The question addressed here is at which biaxial strain in the (0001) plane the band gap of RbAuC2N2 (R-3) comes to 4.189 eV within 0.010 eV. Calculations with HSE06@PBE in GPAW provide the answer. A relaxation with PBE preceded these calculations and supplied the crystal structures. Calculations are available only at the settings -1.6, -0.8, 0, +0.8 and +1.6 %.

A first calculation at 0 % yields 4.249 eV. As the value exceeds the target and the direction of change is not yet known, a further run at +1.6 % is made. It yields 4.356 eV. Following a straight line through the two latest results leads to about −0.90 %. The nearest setting, −0.8 %, produces 4.191 eV. The result therefore matches the target of 4.189 eV within the tolerance, and no further runs are needed.